For CoRh (WC type) we are looking for the thickness of a film with (11-20) faces that gives a mean nearest-neighbour distance of 2.4452 Å, with a tolerance of 0.0020 Å. The calculations use PBEsol in Quantum ESPRESSO 7.5. The settings we can run are 5.2, 6.5, 7.9 and 9.2 Å, and those are the only ones available to us.

Starting at 7.9 Å, we get 2.4522 Å. That is too high, and from one run we can't tell which way to go. So we try 5.2 Å as well, which gives 2.4355 Å. The runs at 5.2 Å and 7.9 Å bracket the target. At 6.5 Å, between them, we get 2.4455 Å. This is close enough to 2.4452 Å, and we can stop after three runs.

For reference, the table collects all of those runs in sequence.

| thickness (Å) | mean nearest-neighbour distance (Å) |
|---|---|
| 7.9 | 2.4522 |
| 5.2 | 2.4355 |
| 6.5 | 2.4455 |